Screening crystals that contain cobalt for a given value of maximum atomic spin moment

One candidate at a time, SCAN calculations in VASP give the maximum atomic spin moment of 11 crystals that contain cobalt, with the aim of reaching 1.0 μB within 0.1 μB.

The following table lists the volume per atom of each candidate, taken from earlier calculations.

\begin{tabular}{lrr}
\hline
candidate & structure & volume per atom (Å³) \\
\hline
Ta2Co & antifluorite & 16.85 \\
Fe2CoNi4Pt & Pmmm & 11.34 \\
HfCo & CsCl type & 15.56 \\
ZnFeCoSi & F-43m & 11.71 \\
Co2NiCu & I4/mmm & 10.74 \\
FeCo3 & P4/mmm & 10.87 \\
CoMo & CsCl type & 13.42 \\
CdCo2Ge & Heusler & 13.30 \\
Co3Pd & P-6m2 & 11.81 \\
CoAg & WC type & 14.20 \\
FeCo2Pt & C2/m & 12.54 \\
\hline
\end{tabular}

Since earlier results for crystals that contain cobalt show that those with a larger volume per atom mostly have a smaller maximum atomic spin moment, the volume per atom of each candidate offered a guide to where its maximum atomic spin moment would lie.

For the first candidate, ZnFeCoSi, the calculated maximum atomic spin moment is 2.7 μB. This is above the target, and Ta2Co is chosen next for its larger volume per atom of 16.85 Å³. It yields 1.0 μB. This is the crystal sought, since its result meets the target of 1.0 μB.